### Selection of crystals of space group P6_3/mmc with a given volume per atom

The aim is to find, among 15 crystals of space group P6_3/mmc, one with a volume per atom of 8.2 Å³ within 0.5 Å³. Candidates are calculated one after the other with MACE-MPA-0 in MACE. Each candidate's mean atomic mass is known beforehand and is given here.

| candidate | mean atomic mass (u) |
|---|---|
| InCu2 | 80.6 |
| In2CuSn3 | 108.2 |
| Al2W | 79.3 |
| HfAs | 126.7 |
| InAu2 | 169.6 |
| InAg2 | 110.2 |
| Nb4VS8 | 52.2 |
| Nb2InC | 78.2 |
| Ru2B3 | 46.9 |
| BaNiS3 | 58.4 |
| VCu3 | 60.4 |
| Nb2Hg | 128.8 |
| Zr2CrN | 62.1 |
| VB2 | 24.2 |
| HgBiO2 | 110.4 |

Since earlier results for crystals of space group P6_3/mmc mostly pair a higher mean atomic mass with a larger volume per atom, the candidates are chosen accordingly.

The first candidate is HgBiO2, with a volume per atom of 19.9 Å³. Being above the target, this calls for a lower mean atomic mass. Ru2B3, at 46.9 u, gives 9.3 Å³. This is too high, so a crystal with a lower mean atomic mass is next: VB2, with a mean atomic mass of 24.2 u. It gives 8.4 Å³. This result lies within the tolerance, so this crystal is the one looked for.